# A search over crystals that contain aluminium for a given estimated Vickers hardness

Using LDA in SIESTA 5.4.2, the estimated Vickers hardness of 11 crystals that contain aluminium is calculated one at a time until one comes to 4.3 GPa, within 0.2 GPa.

From earlier calculations, the bulk modulus of each candidate is already known. Here they are:

```
candidate,structure,bulk modulus (GPa)
AlGaPN,Pmm2,123.16
AlInAs2,P-4m2,67.55
AlSb,zinc blende,56.13
AlIn2P3,I-4m2,74.98
Al2InSb3,I-4m2,53.91
AlIn2As3,I-4m2,64.45
Al2AsP,R3m,79.77
AlP,zinc blende,87.37
AlGaSbP,Pmm2,68.38
AlIn2N3,I-4m2,156.99
AlN,wurtzite,207.67
```

For crystals that contain aluminium, earlier results suggest that the bulk modulus and the estimated Vickers hardness mostly rise together: a higher bulk modulus tends to mean a higher estimated Vickers hardness. I chose the candidates with this in mind.

The first calculation, for AlSb, gave 4.6 GPa.

Since the result is above the target, I moved to a lower bulk modulus and took Al2InSb3 (53.91 GPa), which gave 4.2 GPa.

Since that is close enough to 4.3 GPa, this crystal is the one the search was meant to find, and the search ends after two runs.